### HfGeSn2O8 (Pmmm): minimum direct gap as a function of biaxial strain in the (100) plane

Which biaxial strain in the (100) plane gives HfGeSn2O8 (Pmmm) a minimum direct gap of 2.06 eV? The tolerance is 0.02 eV. Runs with r2SCAN in VASP settle this. The permitted settings are -1.6, -0.8, 0, +0.8 and +1.6 %. Runs at other settings are not possible.

Run one is at +0.8 %. It gives 1.89 eV. The result is too low. A second point is needed to find the direction. At 0 % the value is 1.97 eV.

A linear estimate from the last two runs puts the target near -0.90 %. The run is made at -0.8 %, the closest setting. The result is 2.05 eV. This is close enough to the target. No further runs are needed.